Goal: among 11 crystals of space group Pm that contain palladium, find one with a maximum atomic spin moment of 1.51 μB, within 0.08 μB. Maximum atomic spin moment is calculated one candidate at a time with PBE in VASP 6.6.1. For each candidate, mean nearest-neighbour distance is already known from earlier calculations:

\begin{tabular}{lr}
\hline
candidate & mean nearest-neighbour distance (Å) \\
\hline
Co3Ni3Pd2 & 2.503 \\
Fe2Ni8PdPt & 2.476 \\
Co2Pd4SiGe2 & 2.397 \\
Fe3Ni5PdPt3 & 2.538 \\
Co2PdRuGe4 & 2.423 \\
CoPd5SiGe2 & 2.461 \\
CoCuAu2Pd2 & 2.627 \\
MnFe4Pd3Pt2 & 2.668 \\
Co2Ni8PdPt & 2.459 \\
Co2Ag3PdSn2 & 2.682 \\
In4Co3Ni3AgPd & 2.558 \\
\hline
\end{tabular}

Earlier results on crystals of space group Pm that contain palladium show a trend: where mean nearest-neighbour distance is larger, maximum atomic spin moment is mostly larger. Candidates are chosen with this in mind.

Starting with CoCuAu2Pd2, the maximum atomic spin moment comes out as 1.97 μB.

Result too high. Next candidate In4Co3Ni3AgPd, mean nearest-neighbour distance 2.558 Å, smaller than before. Result 1.50 μB.

Match found after two runs: this is the crystal that was sought.